The question addressed is at which pressure the band gap of Mg4ZnSnO6 (P2/m) comes to 0.78 eV, within 0.01 eV. It is answered with PBEsol calculations in GPAW. The available settings are limited to 0, 2, 4 and 6 GPa.

The first run, at 2 GPa, gives 0.85 eV. The value exceeds the target. Since the direction is not known from a single run, a second run is made at 0 GPa, giving 0.91 eV. A straight-line estimate through the last two points gives about 4.3 GPa. The nearest available setting is 4 GPa, and it yields 0.79 eV. The result is close enough to 0.78 eV, so the search is ended. In total, three runs were made.